At what strain along [111] under uniaxial stress does the mean nearest-neighbour distance of CsHgBr3 (cubic perovskite) come to 2.986 Å, within a tolerance of 0.001 Å? Calculations with PBEsol in VASP are used to find out. For this question the available runs cover -3, -2, -1 and 0 % only.

The first run, at -2 %, gives 2.991 Å. So far the result is too high. It is known that stretching a crystal usually moves its atoms apart, so -3 % is the natural next step, and it gives 2.986 Å. This meets the target of 2.986 Å within the tolerance, and the search is complete.